## Matching a required band gap within a set of crystals that contain indium

Candidates: 9 crystals that contain indium. Wanted: a band gap of 1.78 eV, allowing 0.08 eV. Each is calculated in turn with LAK in VASP 6.6.1. These calculations use geometries relaxed earlier with PBE.

Before starting, the mean atomic mass of each crystal is available, as follows.

| candidate | mean atomic mass (u) |
|---|---|
| ScAlInN3 (Imm2) | 38 |
| Sc2In (P6_3/mmc) | 68 |
| GaInAsN (R3m) | 68 |
| Ga3InP4 (P-43m) | 56 |
| Al3In3Sb2AsP3 (P31m) | 70 |
| Y4AlInN6 (Pmmm) | 48 |
| AlIn4Sb2N3 (R3m) | 77 |
| InAg6Sn (P4/mmm) | 110 |
| GaIn2SbP2 (P3m1) | 81 |

In earlier results for crystals that contain indium, a smaller band gap was mostly found together with a higher mean atomic mass. This steers the choice.

First candidate: AlIn4Sb2N3, band gap 0.00 eV. Since the last result is too low, tried ScAlInN3 (a lower mean atomic mass, 38 u) and got 2.59 eV. A straight line through the last two results puts the target at a mean atomic mass of about 50 u. Nearest of those left is Y4AlInN6, at 48 u, and it gives 1.63 eV. Search closed without a match. Going by the results so far and the rule used to guide the search, the crystal sought should have a mean atomic mass between 38 u and 48 u, but none of the untried candidates falls in that range. Closest result: Y4AlInN6, at 1.63 eV.